# Searching among crystals that contain lead for a prescribed effective electron mass

To identify, among 11 crystals that contain lead, a crystal with an effective electron mass of 0.424 mₑ to within 0.040 mₑ, r2SCAN calculations in GPAW 26.7.0 are carried out for one candidate after another.

The minimum direct gap of every candidate is already known from previous calculations. The values are as follows.

| candidate | structure | minimum direct gap (eV) |
|---|---|---|
| ZrHfPb2O6 | Pmm2 | 3.0 |
| Cu2PbO2 | C2/c | 1.0 |
| SrTl2PbI6 | C2/m | 2.9 |
| TaPb2BiO6 | Fm-3m | 1.2 |
| SnPb5TeSe5 | P3m1 | 0.5 |
| Pb3As2O8 | C2 | 3.9 |
| Ta2Pb3O8 | C2 | 3.6 |
| Al2PbB2O7 | R32 | 5.2 |
| ZnWPb2O6 | Fm-3m | 3.2 |
| PbTiO3 | I4/m | 2.6 |
| HfTiPb2O6 | Fm-3m | 2.9 |

Among crystals that contain lead, a larger minimum direct gap has generally gone together with a larger effective electron mass in earlier results. The search makes use of this. We begin with Ta2Pb3O8, which gives 0.792 mₑ. This is too high, so a crystal with a smaller minimum direct gap is taken next: PbTiO3, whose minimum direct gap is 2.6 eV. It gives 1.101 mₑ. Against expectation, PbTiO3 lies further from the target than before, which shows that the minimum direct gap alone does not decide the outcome. We proceed with the search. As the result exceeds the target, the next candidate should have a smaller minimum direct gap. Cu2PbO2, with 1.0 eV, yields 0.413 mₑ. This is the crystal that was sought, and the search ends after three runs.